The question was which of 10 crystals that contain hafnium had a band gap of 4.39 eV, within 0.20 eV. The band gap was calculated with PBE in VASP, one candidate at a time. Relaxation of the crystal structures had been carried out earlier, with PBEsol. Already known for all candidates was the mean atomic mass, as shown in the following table.

| candidate | mean atomic mass (u) |
|---|---|
| HfSi (Pnma) | 103.29 |
| HfNiSi2 (Pmn2_1) | 73.34 |
| HfSi2GeO8 (C2) | 36.27 |
| HfTaNbVC4 (R3m) | 68.92 |
| Hf2CS (P6_3/mmc) | 100.26 |
| ZrHfGe2O8 (Cm) | 45.25 |
| ZrHf2NbN4 (Cmmm) | 74.64 |
| HfSiO4 (P6_3mc) | 45.10 |
| ZrHf3O8 (Amm2) | 62.89 |
| Zr2HfSnO8 (I-4) | 50.64 |

Previous results had indicated that, among crystals that contain hafnium, a higher mean atomic mass usually meant a smaller band gap, and candidates were chosen with this in view.

1. Starting with ZrHf2NbN4, the calculation gave 0.00 eV.
2. The value lay below the target. The next candidate therefore had a lower mean atomic mass: HfSi2GeO8, with 36.27 u, which gave 4.42 eV.

This result met the target of 4.39 eV within the tolerance, so the crystal sought had been identified after two runs.